### Picking one of the crystals of the Cu3Au type by its product of resistivity and mean free path

The target is a product of resistivity and mean free path of 32.6 ×10⁻¹⁶ Ω m², with a tolerance of 1.0 ×10⁻¹⁶ Ω m². There are 13 crystals of the Cu3Au type to choose from. We calculate them one at a time, with PBE in Quantum ESPRESSO 7.5.

Before we start, let us look at what is known. Earlier calculations provide the Fermi velocity of each candidate. The table lists them.

| candidate | mean Fermi velocity (×10⁵ m/s) |
|---|---|
| Pt3Sn | 2.98 |
| Zr3Hf | 4.35 |
| TiPd3 | 2.40 |
| ZrIr3 | 4.99 |
| TaRh3 | 5.08 |
| Zr3Al | 3.22 |
| Al3Ag | 12.93 |
| Ag3Au | 10.48 |
| Cu3Au | 8.55 |
| Pt3Pb | 2.92 |
| AgW3 | 6.19 |
| TaIr3 | 5.96 |
| Cu3Pt | 5.19 |

The Fermi velocity is a good guide here. For crystals of the Cu3Au type, earlier results show that a higher Fermi velocity mostly means a smaller product of resistivity and mean free path. We choose candidates with this in mind. First we calculate Zr3Hf. The result is 6.3 ×10⁻¹⁶ Ω m². This result is too low. So we pick a crystal with a lower Fermi velocity. We choose TiPd3, whose Fermi velocity is 2.40 ×10⁵ m/s. It gives 32.4 ×10⁻¹⁶ Ω m². This is the crystal we were looking for. The search stops here.